Search over the share of I replaced by Cl for ZnTl2I4 (P2_1), target volume per atom 35.498 Å³, tolerance 0.600 Å³. Method PBE, program GPAW. The calculations can be done at 0, 25, 50, 75 and 100 % and at no other settings.

Run 1, at 25 %, gives 41.745 Å³. The value is above the target, and the direction is not yet known. Second run at 0 % gives 43.154 Å³. Wrong direction. Run at 50 %, on the other side, gives 37.409 Å³. A linear estimate gives about 67 %. Run at 75 %, nearest possible: 35.221 Å³. That meets the target: at 75 %, 35.221 Å³, after four runs.

Runs, in chronological order:

| share replaced (%) | volume per atom (Å³) |
|---|---|
| 25 | 41.745 |
| 0 | 43.154 |
| 50 | 37.409 |
| 75 | 35.221 |